At what pressure does the volume per atom of CsAgO (I4/mmm) come to 23.0 Å³ within 0.2 Å³? I determined this with PBEsol calculations in Quantum ESPRESSO 7.5. The available runs cover 0, 2, 4 and 6 GPa and nothing in between.

My first calculation is at 0 GPa. It gives 26.1 Å³. At this point the value was too high, and it is known that pressure lowers the volume per atom. Following that, I tried 2 GPa, which gave 24.3 Å³.

The linear estimate from the last two points is 3.4 GPa. I take 4 GPa as the nearest available setting. It gives 22.9 Å³. This result meets the target within the tolerance, and three runs were enough.